### Screening crystals of space group P-3m1 for a chosen band gap

Calculations with HSE03 in VASP were run on 10 crystals of space group P-3m1, one at a time, to find one whose band gap reached 1.334 eV within 0.200 eV. Before these runs, the structures had been relaxed using r2SCAN.

Known beforehand, the mean atomic mass of each candidate is listed below.

| candidate | mean atomic mass (u) |
|---|---|
| BaCd2Sb2 | 121.13 |
| Al7InAs8 | 56.44 |
| Zr2SN2 | 48.50 |
| K2GeF6 | 29.42 |
| K3NaTe2O8 | 37.39 |
| K3NaSe2O8 | 30.44 |
| BaCd2As2 | 102.40 |
| FePdTe2 | 104.37 |
| NaAg3C2O6 | 38.88 |
| BaCd2P2 | 84.82 |

The next candidate was chosen using earlier results for crystals of space group P-3m1, in which a higher mean atomic mass mostly came with a smaller band gap. A first calculation on Al7InAs8 gave a band gap of 0.000 eV. The last result was below the target. Next was NaAg3C2O6, chosen for its lower mean atomic mass of 38.88 u, and it gave 2.132 eV. The last two results, joined by a straight line, placed the target near a mean atomic mass of 45.45 u. The nearest candidate left, Zr2SN2 at 48.50 u, was run next and gave 1.262 eV. The value fell within the tolerance, so the search ended with this crystal.